### A target density among crystals of three elements

We look for a crystal with a density of 3.9 g/cm³, give or take 0.2 g/cm³, among 17 crystals of three elements. Each candidate is calculated in turn with r2SCAN+D3(BJ) in VASP.

Each candidate's mean atomic mass is already available and is shown in the table.

```
candidate        mean atomic mass (u)
H3CCl (P2_1/c)                   10.1
Hf3Se2S4 (P-1)                   91.3
AlSb2P3 (I-4m2)                  60.6
WAsBr (P6_3mc)                  112.9
Al4Sb3P (P-43m)                  63.0
Cu2SeI2 (Pmmm)                   92.0
Ca4P2O (I4/mmm)                  34.0
Be2BrCl3 (Cm)                    34.0
TaPt2S6 (C2/m)                   84.8
Si2GeO6 (C222)                   25.0
Sn3Se4S2 (C2/m)                  81.8
MgGeO3 (Pnma)                    29.0
Sn6Se11S (Cm)                    89.6
Nb2CS2 (R-3m)                    52.4
GeSeS (P2/m)                     61.2
LiAlO2 (R-3m)                    16.5
SnPbS4 (P3m1)                    75.7
```

In crystals of three elements, as earlier results show, the density is mostly higher when the mean atomic mass is higher. This served as our guide in the search.

The first candidate is Si2GeO6, and its density comes out as 2.9 g/cm³. The last result falls short, so we go to Ca4P2O, where the mean atomic mass is higher (34.0 u). The calculation gives 2.6 g/cm³. Ca4P2O did not behave as the rule of thumb predicts, so the mean atomic mass is not all that counts. The search continues from here. To bring the value up, we take AlSb2P3, which has a higher mean atomic mass (60.6 u). This gives 4.1 g/cm³. Since this crystal meets the target, we stop here.